# Crystals that contain tantalum: selecting by bulk modulus

Which of these 10 crystals that contain tantalum has a bulk modulus of 229.89 GPa, within 9.00 GPa? Each candidate is calculated in turn, with PET-OMat-S in UPET.

Below is the volume per atom for each candidate, taken from earlier calculations.

```
candidate             volume per atom (Å³)
TaW2MoP4 (Amm2)                       14.9
Ta3NbO8 (P2/m)                        12.1
TaVS8 (P422)                          17.9
Ta6GeSn (Pm-3)                        18.2
TiTa2NbN4 (Pmm2)                      10.7
TaW2N3 (P-62m)                        10.6
Ta4AlCo8Ag3 (I4/mmm)                  13.5
TaInAs (C2)                           19.6
Ta3NbP4 (Pmm2)                        16.0
Ta3WO8 (Pmmm)                         12.2
```

Earlier results for crystals that contain tantalum show a trend. Those with a larger volume per atom mostly have a lower bulk modulus. This guides the choice.

Ta3WO8 is calculated first. It gives 220.82 GPa.

Since the result is too low, the next candidate has a smaller volume per atom. This is Ta3NbO8, with 12.1 Å³. Its result: 235.73 GPa.

This meets the target: Ta3NbO8, with 235.73 GPa. It took two runs.